The search covers 12 crystals that contain selenium, looking for an effective hole mass of 0.610 mₑ within 0.070 mₑ. I calculated the effective hole mass for one candidate at a time, with PBEsol in VASP. From earlier calculations, the minimum direct gap of each candidate is already known:

```
candidate           minimum direct gap (eV)
Cd4TeSe2S (Pmm2)                      0.409
NbTl3Se4 (I-43m)                      1.849
Zn4Te2SeS (R3m)                       0.381
Mg2Zn3Se2S3 (R3m)                     1.826
Mg3HgSeS3 (Pm)                        1.311
MgZn2CdSe4 (Amm2)                     1.191
BaPb3Se2S2 (R-3m)                     0.766
BiSbSe3 (C2)                          0.608
NbCu3Se2S2 (Cmm2)                     1.888
NaNbSe2 (P6_3/mmc)                    1.212
MgSe2O5 (C2/c)                        3.480
Pb2SeSO6 (Pm)                         2.923
```

Among crystals that contain selenium, a larger minimum direct gap has mostly gone with a larger effective hole mass in earlier results. I used that to guide the choice.

The search begins with MgSe2O5. Its effective hole mass is 1.911 mₑ. The value is too high. Going to a smaller minimum direct gap leads to Mg3HgSeS3 at 1.311 eV, which gives 0.416 mₑ. From a linear estimate based on the last two results, a minimum direct gap of about 1.592 eV is needed. Among the remaining crystals Mg2Zn3Se2S3, at 1.826 eV, is nearest to that. It gives 0.400 mₑ. The rule of thumb did not hold for Mg2Zn3Se2S3, whose value moved away from the target. The minimum direct gap is only part of the picture, and the search goes on. Since the value falls short, the next candidate is NbCu3Se2S2, whose minimum direct gap of 1.888 eV is larger. The result is 0.608 mₑ. This is close enough to the target of 0.610 mₑ, so the search ends here, after four runs.